The task was to find which of 11 crystals of space group P-3m1 had a Debye temperature of 760 K, within 10 K. The Debye temperature was calculated with SevenNet-l3i5 in SevenNet for one candidate at a time.

For all candidates, the mean atomic mass was available in advance, as listed in the following table.

```
candidate	mean atomic mass (u)
CaAl2C2	23.61
Ba3Zr2SnO9	57.14
ZrCrSb2	96.69
Hf2TaC2N	95.99
Co2Ir	103.36
Hf3Ta3Al6C10	61.83
Cr3NiBi4	131.33
WMoN2	76.95
Ag3Bi2SbTe6	135.74
HfMoN2	75.61
MnNiP2	43.89
```

Among crystals of space group P-3m1, earlier results indicated that the Debye temperature was mostly lower where the mean atomic mass was higher. The search was guided by this. The calculation for the first candidate, Ag3Bi2SbTe6, gave 161 K. The value fell short of the target, so the search turned to a crystal with a lower mean atomic mass, MnNiP2 at 43.89 u. The result was 392 K. The result was below the target, and we moved to a lower mean atomic mass with CaAl2C2 (23.61 u), which gave 765 K. This was the crystal in question, found after three runs.